Among 13 crystals of space group P3m1, I searched for one with a volume per atom within 0.800 Å³ of 26.706 Å³, calculating the candidates one at a time with PET-OMAD-S in UPET 0.3.1.

For all candidates, the mean atomic mass was known beforehand. It is listed here.

| candidate | mean atomic mass (u) |
|---|---|
| TaV5CN5 | 43.14 |
| NaAgCl2 | 50.44 |
| ZnCd2S3 | 64.40 |
| Ga5BAs2N4 | 47.11 |
| Cd4HgS5 | 81.05 |
| GaBSb2 | 81.01 |
| SiGe2Pb | 95.14 |
| Si3Ge3Sn2 | 67.45 |
| Si4Sn5Pb7 | 134.77 |
| CsKSn2P2 | 78.56 |
| AlIn2SbP2 | 73.39 |
| Zr2Ta2CN | 95.06 |
| ZrHfN2 | 74.43 |

Among crystals of space group P3m1, earlier results show that those with a higher mean atomic mass mostly have a larger volume per atom. I used this to guide the choice.

A first run for ZnCd2S3 gives 22.834 Å³. Since the result is too low, the next candidate has a higher mean atomic mass. I chose CsKSn2P2 (78.56 u), which gives 30.572 Å³. The linear estimate from the last two results is a mean atomic mass of about 71.49 u. Among the remaining crystals, AlIn2SbP2 with 73.39 u is nearest, and its result is 26.260 Å³. This crystal is the one I was looking for.